Task: among 8 crystals of space group Pna2_1, locate one whose band gap lies within 0.1 eV of 2.6 eV. Each candidate gets its own vdW-DF-cx calculation in SIESTA. The table below gives the mean atomic mass, known in advance, for each candidate.

```json
[
  {"candidate": "MgGeP2", "mean atomic mass (u)": 39.72},
  {"candidate": "MgSiAs2", "mean atomic mass (u)": 50.56},
  {"candidate": "MgSiN2", "mean atomic mass (u)": 20.10},
  {"candidate": "ZnGeN2", "mean atomic mass (u)": 41.51},
  {"candidate": "MgSiP2", "mean atomic mass (u)": 28.58},
  {"candidate": "MgGeAs2", "mean atomic mass (u)": 61.69},
  {"candidate": "ZnSiN2", "mean atomic mass (u)": 30.37},
  {"candidate": "MgGeN2", "mean atomic mass (u)": 31.24}
]
```

For crystals of space group Pna2_1, earlier results link a higher mean atomic mass to a smaller band gap in most cases. That guides which candidate comes next.

First candidate: MgSiAs2. Its band gap comes out at 1.5 eV.

Below target, so a lower mean atomic mass is next: ZnGeN2 (41.51 u) gives 1.8 eV.

Since the value is too low, we try MgGeN2, which has a lower mean atomic mass (31.24 u). Result: 2.6 eV.

That matches 2.6 eV, and the search ends with this crystal after three runs.